# The lattice parameter c of SiGe2SnO8 (C2/m) as a function of share of O replaced by Cl

At what share of O replaced by Cl does SiGe2SnO8 (C2/m) attain a lattice parameter c of 4.9241 Å, to within 0.0200 Å? Calculations with r2SCAN in VASP 6.6.1 are used to answer this. Calculations are available only at the following settings: 0, 4.17, 6.25 and 12.5 %.

The first run, at 6.25 %, gives 4.6730 Å. As the result falls short of the target and its dependence on the setting is not yet known, a second point is taken at 0 %, which gives 4.4703 Å. A straight line through the last two results reaches the target at about 14.0 %. The nearest available setting, 12.5 %, gives 4.9237 Å. This is within the tolerance around the target, and no further runs are needed. The search required three runs in total.